The question was which shear strain between [001] and [110] brings the band gap of Si (diamond) to 1.08 eV, give or take 0.02 eV. I answered it with G0W0@PBE runs in ABINIT. All crystal structures come from an earlier relaxation with PBEsol. We can only run it at 0, +1.5, +3 and +4.5 %.

I began with a run at 0 %. It came out at 1.12 eV. The value from the first run was too high, and that run already used an extreme setting. So the search can only go one way. +1.5 % comes next and gives 1.03 eV. No setting hits the target. 0 % and +1.5 % sit next to each other, and 1.08 eV falls between their results. Neither is close enough. The best is 0 % at 1.12 eV. Linear interpolation puts the target at about +0.7 %.